Target minimum direct gap among crystals that contain nitrogen

Which of 9 crystals that contain nitrogen has a minimum direct gap of 1.42 eV, to within 0.07 eV? Calculations with PBEsol in CP2K, one candidate at a time, answer this. Before these calculations, all structures had been relaxed using LDA.

The mean atomic mass of all candidates is already available, as shown in the following table.

| candidate | structure | mean atomic mass (u) |
|---|---|---|
| Si2GeN4 | Pm | 26.40 |
| KTlH4N2 | Pm | 34.44 |
| Al4GaInN6 | P3m1 | 31.38 |
| Ge5SnN8 | R-3m | 42.42 |
| RbKH4N2 | Pm | 19.58 |
| KNaH4N2 | Pm | 11.77 |
| Al4InBN6 | P3m1 | 26.47 |
| Y6ScInN8 | C2/m | 50.33 |
| Y6ScGaN8 | C2/m | 47.51 |

Earlier results for crystals that contain nitrogen show that those with a higher mean atomic mass mostly have a smaller minimum direct gap, which guides the choice.

Starting with Al4GaInN6, the result is 1.59 eV. Too high, then, so we look for a higher mean atomic mass and pick KTlH4N2 (34.44 u). The result is 1.41 eV. This is the crystal we were looking for, so the search ends here.